Given 8 crystals of space group R-3m, we look for one whose volume per atom equals 9.92 Å³ within 0.20 Å³, calculating candidates one by one with HSE03 in the unnamed code. Each candidate's mean atomic mass, known in advance, is given below.

| candidate | mean atomic mass (u) |
|---|---|
| InCd2N | 88.4 |
| CuAuSn | 126.4 |
| CuAgSn | 96.7 |
| Mg2InN | 44.4 |
| Zn2InN | 64.9 |
| InCu2N | 64.0 |
| InCuSn | 99.0 |
| AlCuO2 | 30.6 |

For crystals of space group R-3m, earlier results indicate that the volume per atom is mostly larger where the mean atomic mass is higher. The choice of candidates follows this trend.

The first run concerns Mg2InN and gives 17.13 Å³.

This result is too high. A crystal with a lower mean atomic mass is tried next. That is AlCuO2, with a mean atomic mass of 30.6 u. It gives 9.97 Å³.

The result for AlCuO2, 9.97 Å³, satisfies the condition. The search ends after two runs.